We look for a crystal with a band gap of 6.616 eV, within 0.100 eV, among 13 crystals of space group P-1 that contain oxygen. Each candidate is calculated separately with PBE0@PBE, using GPAW. Structural relaxation was carried out in advance with PBEsol, and the values were calculated for those structures. The table below gives the known mean atomic mass of every candidate.

```
candidate,mean atomic mass (u)
Na4GeO4,25
Li4SiO4,13
SrCaMg2O8,25
Li4GeO4,18
KLi3GeO4,22
MgWH2O5,32
MgMoH2O5,22
Li4TeO5,24
Li4SnO4,23
Ca2MgP2H4O10,17
Hf2SiGeO8,49
Na4SnO4,31
Na4PbO4,40
```

Previous work on crystals of space group P-1 that contain oxygen indicates that a higher mean atomic mass usually accompanies a smaller band gap. This relation helps decide which candidate to try next.

1. The first candidate is Na4GeO4, and its band gap comes out as 5.367 eV.
2. The value is below the target. The next candidate therefore has a lower mean atomic mass: Ca2MgP2H4O10, at 17 u, gives 8.297 eV.
3. Since the last result is too high, Li4SnO4 is chosen next for its higher mean atomic mass of 23 u. The calculation gives 4.917 eV.
4. To raise the value toward the target, we move to a lower mean atomic mass with Li4GeO4, whose mean atomic mass is 18 u. Its result is 6.559 eV.

This is the crystal the search was looking for, so no further candidates need to be checked.